Calculations with HSE06@PBE in GPAW are used to find the biaxial strain in the (001) plane at which the band gap of AlGa2As2P (I-4m2) comes to 1.782 eV, within 0.030 eV. These calculations start from structures that had already been relaxed with PBE. The available runs cover 0, +1, +2 and +3 % and nothing in between.

A first run at +2 % returns 1.506 eV. This falls short of the target, but with only one result the direction is unclear. A second run at 0 % gives 1.841 eV. Since the target falls between the values at 0 % and +2 %, we try +1 %, which sits between them, and get 1.673 eV. None of the settings works. The target of 1.782 eV lies between the values from 0 % and +1 %, adjacent settings that both fall outside the tolerance. Of these, 0 % is closer, with 1.841 eV. Interpolating linearly, the target corresponds to about +0.4 %.